**Finding the biaxial strain in its plane that gives W2SeS3 (single layer) a target mean nearest-neighbour distance**

We determine, through calculations with PET-OMAD-S in UPET, the biaxial strain in its plane at which the mean nearest-neighbour distance of W2SeS3 (single layer) equals 2.415 Å within 0.001 Å. Only the settings -2, -1, 0, +1 and +2 % were available for the calculations, and any answer must be drawn from them.

Starting at 0 %, the calculation returns 2.417 Å.
The value so far was too high. Because stretching a crystal usually moves its atoms apart, the next run used −2 %, which gave 2.405 Å.
The target lies between the results at −2 % and 0 %, so the next run is at −1 %, between the two. It gives 2.411 Å.
Although the results for the adjacent settings −1 % and 0 % enclose the target of 2.415 Å, both lie outside the tolerance, so the search found no suitable setting. The closest is 0 %, with 2.417 Å, and a straight-line estimate puts the crossing at about −0.3 %.